Using VASP 6.6.1 with LDA, we calculate the formation energy of 9 crystals that contain strontium one at a time, until one reaches −2.4953 eV/atom within 0.0700 eV/atom. Each candidate comes with a known mean atomic mass, listed here.

```
candidate                  mean atomic mass (u)
Sr4BiSb (I4mm)                           113.54
Sr2TiSnO6 (Amm2)                          43.78
Sr6MgCdIr2O12 (R32)                       56.31
SrTaNb2O6 (Amm2)                          55.04
SrNbSO2 (P4/mmm)                          48.92
SrCaVO4 (I4mm)                            34.66
Sr2TiMnO6 (Fm-3m)                         37.40
SrAu2O4 (I4_1/a)                          77.94
SrTiO3 (cubic perovskite)                 36.70
```

To choose among the candidates, we use a trend seen in earlier results for crystals that contain strontium: those with a higher mean atomic mass mostly show a higher formation energy.

For Sr4BiSb, the first crystal we calculate, the formation energy is −0.8764 eV/atom. That lies above the target, so we look for a lower mean atomic mass. The choice is Sr6MgCdIr2O12, whose mean atomic mass is 56.31 u, and the result is −2.5133 eV/atom. The result lies within the tolerance, which makes this the crystal sought. No further candidates need to be checked.